### Identifying which of the crystals of space group I-42d meets a set band gap

Calculations with EV93 in VASP 6.6.1 were run on one candidate at a time to find which of 8 crystals of space group I-42d had a band gap of 1.253 eV, within 0.080 eV. The geometries had been relaxed with a different method, r2SCAN, prior to these calculations.

The table below gives the known mean atomic mass of each candidate.

```json
[
  {"candidate": "LiYS2", "mean atomic mass (u)": 40},
  {"candidate": "GeSe2", "mean atomic mass (u)": 77},
  {"candidate": "Al2GeSe", "mean atomic mass (u)": 51},
  {"candidate": "LiGaS2", "mean atomic mass (u)": 35},
  {"candidate": "MgSiAs2", "mean atomic mass (u)": 51},
  {"candidate": "LiInS2", "mean atomic mass (u)": 46},
  {"candidate": "LiAlS2", "mean atomic mass (u)": 25},
  {"candidate": "MgHgTe2", "mean atomic mass (u)": 120}
]
```

For crystals of space group I-42d, earlier results indicated that band gap mostly fell as mean atomic mass rose, with a higher mean atomic mass giving a smaller band gap. Candidates were chosen accordingly.

The first candidate was Al2GeSe, with a band gap of 1.618 eV.

Since the last result exceeded the target, GeSe2 was tried next, as its mean atomic mass of 77 u was higher. It gave 2.021 eV.

The result for GeSe2 did not follow the rule of thumb and moved away from the target. Mean atomic mass was evidently not all that mattered, and further candidates were calculated. To bring the value down toward the target, MgHgTe2 was taken next for its higher mean atomic mass of 120 u. The result was 1.246 eV.

With a result within the tolerance around the target of 1.253 eV, this crystal was taken as the match after three runs.